**How the shear modulus of GaSb (zinc blende) depends on share of Sb replaced by As: status of the search**

The aim of this search is the share of Sb replaced by As that brings the shear modulus of GaSb (zinc blende) to 32 GPa within 1 GPa. All runs use PET-MAD-S 1.6 in UPET. I have set up calculations at 0, 25, 50, 75 and 100 % only. Settings between these values are not possible.

I started at 50 %, which gives 35 GPa.

This is too high. One run does not tell me which direction to go, so I made a second run at 25 %, which gives 32 GPa.

This is within the tolerance, so I stopped the search after two runs.